The question: at which strain along [11-20] under uniaxial stress does the uniaxial stress of ZnTe (wurtzite) reach 0.99 GPa, within 0.10 GPa? We answer it with r2SCAN calculations in VASP 6.6.1. Only -2, -1, +1 and +2 % can be used as settings.

Starting at +2 % gives 1.32 GPa.

The value so far is too high. Since more stretching needs more tensile stress, the next setting is +1 %. It gives 0.67 GPa.

The search ends without a match. The target of 0.99 GPa falls between the results for +1 % and +2 %. These are neighbouring settings, but both miss the tolerance. We report +1 %, which gives 0.67 GPa. Linear interpolation puts the target near +1.5 %.